The search covers 16 crystals that contain tungsten, looking for one with a maximum zone-centre phonon frequency without LO shift of 695.05 cm⁻¹, within 20.00 cm⁻¹. Each candidate is calculated separately with PET-OMat-S in UPET. The following table lists the mean nearest-neighbour distance of the candidates, known from earlier calculations.

```
candidate,structure,mean nearest-neighbour distance (Å)
CrW3CN3,P3m1,2.1465
TaWMoAs3,R3,2.5778
Ir7W,Fm-3m,2.7463
CoAgW4,R-3m,2.4592
TaAl10W,P312,2.7707
WMo2Si6,C222,2.5638
HfW5N6,C2/m,2.0916
W3MoO12,P4,1.8680
HfVWC3,P3m1,2.1707
W5Mo3N8,Cm,2.1803
TiNi4W,C2/m,2.5494
PtWSi,Pnma,2.4047
PtWO4,P2/c,1.9379
Ti3WSi8,Amm2,2.4952
WAsO4,I4_1/a,2.0638
Nb6W,Fmmm,2.8134
```

Among crystals that contain tungsten, a larger mean nearest-neighbour distance has mostly gone with a lower maximum zone-centre phonon frequency without LO shift in earlier results, and the search uses this to pick candidates. For TaAl10W, the first candidate, the result is 374.15 cm⁻¹. The value falls short, which calls for a smaller mean nearest-neighbour distance. Next comes CoAgW4, with 2.4592 Å, and it yields 279.13 cm⁻¹. Contrary to the rule of thumb, CoAgW4 lands further from the target, a sign that mean nearest-neighbour distance alone does not decide the outcome. We go on. Since the result is too low, the search turns to PtWO4, whose mean nearest-neighbour distance is smaller at 1.9379 Å. Its result is 692.41 cm⁻¹. This is the crystal the search was looking for, found after three runs.